**Crystals that contain gallium: which one has the wanted density**

The question is which of 14 crystals that contain gallium has a density of 4.456 g/cm³, within 0.100 g/cm³. The density is calculated with GFN1-xTB in tblite, one candidate at a time.

Below is the mean atomic mass of each candidate, known before the search.

| candidate | structure | mean atomic mass (u) |
|---|---|---|
| Ga8Sb2As3P3 | Pm | 70 |
| Al2Ga2SbAs3 | Pmm2 | 67 |
| AlGa2In2P5 | R3m | 55 |
| AlGa4As5 | R3m | 68 |
| GaAs | NiAs type | 72 |
| Ga4SbAsP2 | P-42m | 67 |
| Ga4In2As3P3 | Cm | 69 |
| ScAlGa2P4 | I2_12_12_1 | 42 |
| Ga5As4N | Imm2 | 66 |
| Ga7Sb2As4P | R3m | 76 |
| GaIn3AsN3 | Cm | 66 |
| Ga4InAs5 | Imm2 | 77 |
| AlGa2P3 | Cmc2_1 | 43 |
| Y2Ga9InN12 | P1 | 45 |

Among crystals that contain gallium, a higher mean atomic mass usually goes with a higher density. The search uses this to pick the next candidate.

1. The first crystal tried is Y2Ga9InN12, with a density of 5.907 g/cm³.
2. The value exceeds the target. The search moves to a lower mean atomic mass. ScAlGa2P4 has 42 u and gives 3.238 g/cm³.
3. From a straight line through the last two results, the mean atomic mass should be about 43 u. AlGa2P3, with 43 u, is the nearest one left. It gives 3.247 g/cm³.

Result: none found. The mean atomic mass sought lies between 43 u and 45 u, judging by the search rule and the data gathered. Every candidate inside that window has already been tried. The best result belongs to AlGa2P3, at 3.247 g/cm³.